This search covers 11 crystals of two elements. The target band gap is 0.468 eV, within 0.100 eV. Candidates are calculated one after the other with PBE+D3 in CP2K. Before these calculations, the structures had been relaxed with PBE.

For every candidate, the mean atomic mass is known in advance. It is listed below.

| candidate | mean atomic mass (u) |
|---|---|
| Al4C (R-3m) | 24.0 |
| SiO2 (P3_221) | 20.0 |
| LaB6 (Pm-3m) | 29.1 |
| InP (wurtzite) | 72.9 |
| GeO2 (P6_222) | 34.9 |
| NaIn2 (P6/mmm) | 84.2 |
| SiO2 (fluorite) | 20.0 |
| Ga2Au (antifluorite) | 112.1 |
| Ag3Sn (Pmmn) | 110.6 |
| Ag2O3 (Fdd2) | 52.7 |
| SnC (zinc blende) | 65.4 |

Earlier results for crystals of two elements show a trend. Those with a higher mean atomic mass mostly have a smaller band gap. This guides the choice of candidates. The search starts with Ga2Au. Result: 0.000 eV. The last result is too low, so the search moves to a lower mean atomic mass. Ag3Sn (110.6 u) gives 0.000 eV. This is too low. The next choice is InP, whose mean atomic mass is lower, at 72.9 u. It gives 0.486 eV. This crystal meets the target. The search is complete.